The task is to find one of 12 crystals of three elements whose formation energy is -0.4391 eV/atom, within 0.1000 eV/atom. The formation energy is obtained from calculations with SevenNet-0 in SevenNet 0.13.0, made for a single candidate at a time.

As a starting point, the following table lists the mean nearest-neighbour distance for each candidate, as known from earlier calculations.

```
candidate         mean nearest-neighbour distance (Å)
CaReF6 (R-3m)                                  2.0493
YbPd3Pt2 (Cmmm)                                2.7395
InAu2Pd (I-4m2)                                2.9290
Cs2IBr (P4/mmm)                                3.9090
Mg2Zn3O5 (Cm)                                  1.9954
NbCo4W (F-43m)                                 2.4971
TiSiO4 (P6_3)                                  1.6620
GaInO3 (R3m)                                   2.0626
TiCrC2 (Fd-3m)                                 2.0773
LaYO3 (C2/m)                                   2.3165
MgPb2F6 (I4/mmm)                               2.2213
Si4Ge5Sn (Cm)                                  2.4443
```

Previous calculations on crystals of three elements indicate that the formation energy is mostly higher where the mean nearest-neighbour distance is larger. This relation, limited to crystals of three elements, is used to choose the next candidate.

A first calculation, for TiSiO4, gives -2.9599 eV/atom.

As the last result is too low, we move to InAu2Pd, whose mean nearest-neighbour distance is larger at 2.9290 Å, and obtain -0.2874 eV/atom.

The last two results, read as a straight line, place the target at a mean nearest-neighbour distance of about 2.8571 Å. This points to YbPd3Pt2, the nearest of the remaining candidates at 2.7395 Å, which gives -0.5200 eV/atom.

With this value inside the tolerance, the crystal in question has been found.